Here we search for the biaxial strain in the (001) plane that gives HfC (rock salt) a density of 12.79 g/cm³, within 0.03 g/cm³, using PET-OMat-S in UPET 0.3.1. The choice is limited to -2.4, -1.6, -0.8 and 0 %, the only settings at which runs can be made.

At 0 %, the first result is 12.63 g/cm³. The value is too low. Since stretching a crystal usually lowers its density, the next setting to try is −0.8 %, which gives 12.79 g/cm³. That is close enough to 12.79 g/cm³, so we stop.